Goal: find which of 14 crystals of space group Cm that contain carbon has a density of 14.0 g/cm³, within 0.4 g/cm³. We calculate the density one candidate at a time with PET-OMAD-S in UPET 0.3.1.

Known beforehand for all candidates, the mean atomic mass is:

```
candidate   mean atomic mass (u)
Si4Ge3SnC2                  47.3
TiSi3C4                     22.5
NbW3CN3                     87.3
HfTiC2                      62.6
Ge2Pb2C                    114.3
Ge5SnC6                     46.2
Si2GeC                      35.2
Ta2NbMoC4                   74.8
Si4GeC5                     24.5
Ti4Mo4C5                    48.9
W5Mo2C7                     85.4
Si9SnC2                     33.0
Ge5C7                       37.3
HfTa6NbC4                  117.1
```

Among crystals of space group Cm that contain carbon, a higher mean atomic mass mostly goes with a higher density, according to earlier results. The search uses this to pick candidates. The calculation for Ta2NbMoC4, our first pick, gives 11.5 g/cm³. The result lies below the target. Next is NbW3CN3, whose mean atomic mass is higher (87.3 u), and it yields 11.9 g/cm³. Since the value is too low, we try Ge2Pb2C, which has a higher mean atomic mass (114.3 u). Result: 8.2 g/cm³. The result for Ge2Pb2C moves away from the target, against the rule of thumb. So the mean atomic mass is not all that counts, and we continue. We need a higher value and turn to HfTa6NbC4, with a higher mean atomic mass of 117.1 u. It returns 14.0 g/cm³. That settles it. This crystal is the one sought, found after four runs.